**A worked example: pressure and the mean nearest-neighbour distance of Bi (Pm-3m)**

The task is to find the pressure at which Bi (Pm-3m) has a mean nearest-neighbour distance of 3.2229 Å. A result within 0.0030 Å counts. We use r2SCAN+rVV10 in VASP. We can only run the calculation at a fixed set of settings. These are 0, 1, 2 and 3 GPa.

Run one, at 0 GPa, gives 3.2407 Å. Physics tells us that pressure usually brings the atoms closer together. The value is too high, so we step to 2 GPa. The result is 3.2041 Å. Draw a straight line through the last two runs. It reaches the target at about 1.0 GPa. The nearest available setting is 1 GPa. It gives 3.2217 Å. The result lies within the tolerance. The search is over after three runs.